Which biaxial strain in the (0001) plane gives YAgO2 (P6_3/mmc) a band gap of 2.592 eV? A deviation of up to 0.005 eV is accepted. The band gap is calculated with optB88-vdW in SIESTA. Calculations can be done for 0, +1.2, +2.4 and +3.6 % and for no other setting.

A first calculation at 0 % gives 2.494 eV. The value from the first run is too low. That run used an extreme setting, so every remaining setting lies on one side. We try +1.2 % next and get 2.543 eV.

A straight line through the last two results points to +2.4 %. The nearest setting we can use is +2.4 %. It gives 2.575 eV. A linear estimate from the last two points gives about +3.0 %. We run the closest available setting, +3.6 %, and get 2.593 eV. That is within the tolerance, so no further run is needed. Total: four runs.